The target is a density of 7.02 g/cm³ ± 0.02 g/cm³ for GePb2S3 (P-3m1). The required biaxial strain in the (0001) plane is found from PBEsol runs in Quantum ESPRESSO. The accessible settings are restricted to -2.4, -1.2, 0, +1.2 and +2.4 %.

The run at +2.4 % returns 6.76 g/cm³. With the value too low, the next step follows from physics: stretching a crystal usually lowers its density. Hence +1.2 %, giving 6.84 g/cm³. The linear estimate is about -1.5 %. Its nearest available setting, -1.2 %, returns 7.01 g/cm³. This is within tolerance of the target, and no further runs are needed.